The goal is a mean nearest-neighbour distance of 2.776 Å for HfTeSe (single layer), within 0.002 Å. The setting varied is the biaxial strain in its plane. Calculations use PBE in CP2K. Runs are possible only at the following settings: 0, +1.2, +2.4 and +4.8 %.

A first calculation is made at 0 %. It returns 2.756 Å. The current value is too low. It is known that stretching a crystal usually moves its atoms apart. The search therefore moves to +1.2 %, which gives 2.767 Å. Fitting a straight line to the last two runs gives an estimate of +2.2 %. The run is made at +2.4 %, the nearest available setting. The result is 2.777 Å. The target of 2.776 Å is reached within the tolerance. The search stops after three runs.